The aim was a volume per atom of 21.451 Å³ for NaS (P-62m), to within 0.070 Å³, by adjusting the pressure. The calculations used PBE+D3 in Quantum ESPRESSO 7.5. Runs are possible at 0, 0.5, 1 and 2 GPa and at no other settings.

At 0 GPa, the calculation gives 22.168 Å³. At this point the result is too high. It is known that pressure lowers the volume per atom, so the search moves to 0.5 GPa. This gives 21.776 Å³.

Drawing a straight line through the two most recent points puts the target near 0.91 GPa, so the next run is at 1 GPa, the closest setting available, and it yields 21.424 Å³. With the result inside the tolerance, the search stops at this point.